## Finding the pressure that gives AlAgTe2 (I-42d) the wanted band gap

For AlAgTe2 (I-42d), we want the pressure at which its band gap equals 2.62 eV within 0.02 eV. Runs with DD-r2SCANH in VASP settle this. The calculations start from structures that had already been relaxed with HSE06. The settings available for the runs were 0, 1.5, 3 and 4.5 GPa, and no others.

We start at 0 GPa, which gives 2.27 eV.

Our first run used the outermost setting there is, and the value it gave is too low. That leaves just one side to explore, so we move on to 3 GPa, which yields 2.52 eV.

A straight line through the last two runs reaches the target at about 4.2 GPa. The nearest available setting is 4.5 GPa, which gives 2.63 eV.

Since the result now agrees with the target within the tolerance, no further runs are needed.